The search runs over 11 crystals of two elements. The target transverse speed of sound is 2.119 km/s, within 0.100 km/s. One candidate at a time gets an LDA calculation in SIESTA 5.4.2. First, the known values. Earlier calculations give each candidate's mean nearest-neighbour distance, as listed here.

| candidate | mean nearest-neighbour distance (Å) |
|---|---|
| FeNi (P4/mmm) | 2.42 |
| NbN (wurtzite) | 1.97 |
| Si7Ge (I-42m) | 2.35 |
| MgS (rock salt) | 2.58 |
| Mg2Pb (antifluorite) | 2.94 |
| NbAs (I4_1md) | 2.60 |
| CoGe2 (fluorite) | 2.41 |
| PdTe2 (Pa-3) | 2.72 |
| NbP (I4_1md) | 2.51 |
| AlRu (CsCl type) | 2.56 |
| NiSn (CsCl type) | 2.70 |

Here is a rule of thumb for crystals of two elements. When the mean nearest-neighbour distance is larger, the transverse speed of sound is mostly lower. Earlier results support this, and we use it to choose.

Take NbN first. It gives 2.597 km/s.

The value is above the target. Next comes a crystal with a larger mean nearest-neighbour distance: Si7Ge, at 2.35 Å. Its result is 4.679 km/s.

That is a step back. Si7Ge moved away from the target, against the trend. So the mean nearest-neighbour distance alone does not decide it. To bring the value down, we move to Mg2Pb, whose mean nearest-neighbour distance of 2.94 Å is larger. Its result is 2.189 km/s.

That result falls inside the tolerance. The search ends here with this crystal, after three runs.